# Locating a crystal with a given shear modulus among crystals that contain arsenic

The task is to find, among 13 crystals that contain arsenic, a crystal whose shear modulus is 33 GPa to within 1 GPa. Candidates are computed one by one with r2SCAN+D3(BJ)-ATM in the unnamed plane-wave code. We already have the volume per atom for each candidate from previous calculations:

| candidate | structure | volume per atom (Å³) |
|---|---|---|
| Al3As2P | Cmc2_1 | 21.84 |
| In4SbAs3 | P-43m | 29.77 |
| Al3Sb2As | P3m1 | 26.89 |
| GaIn3BiAs3 | Amm2 | 29.03 |
| In4SbAsP2 | Pmm2 | 28.27 |
| AlGaAsP | I2_12_12_1 | 21.35 |
| Al6As5P | P31m | 22.24 |
| Al3AsP2 | Cmc2_1 | 21.08 |
| InAs | zinc blende | 28.16 |
| GaAlAs2 | P-4m2 | 22.58 |
| Ga3Sb2As | I-4m2 | 26.41 |
| Al3AsP2 | Imm2 | 21.08 |
| AlGa2As2P | P3m1 | 21.72 |

In earlier results for crystals that contain arsenic, candidates with a larger volume per atom have mostly had a lower shear modulus, which points the search in a useful direction. We start with In4SbAs3, whose shear modulus comes out as 26 GPa. The result lies below the target. We therefore move to Al3Sb2As, with a smaller volume per atom of 26.89 Å³, and obtain 35 GPa. From a straight line through the last two results, the target should lie at a volume per atom of about 27.53 Å³. Among the remaining crystals, InAs is closest with 28.16 Å³. Its result is 29 GPa. It is worth recording where this search finishes. The bounds on the volume per atom are 26.89 Å³ and 28.16 Å³, fixed by the results so far and by the guiding rule, and no untried crystal falls between them. The best we managed was 35 GPa, for Al3Sb2As, after three runs in total.